We run VASP 6.6.1 with PBEsol on Co8SiGe3 (Imm2) and change the pressure until the lattice parameter c lands on 6.6744 Å, within 0.0060 Å. We can only run calculations at 0, 4, 8 and 16 GPa, so those are the settings we have to work with.

We start at 0 GPa and get 6.7951 Å. Right now we are too high. Here the physics helps: pressure usually shortens the lattice parameters. That points us to 4 GPa, which gives 6.7604 Å. If we draw a straight line through the last two points, it reaches the target near 13.9 GPa. We run the closest available setting, 16 GPa, and get 6.6744 Å. That is within the tolerance, so we stop here after three runs.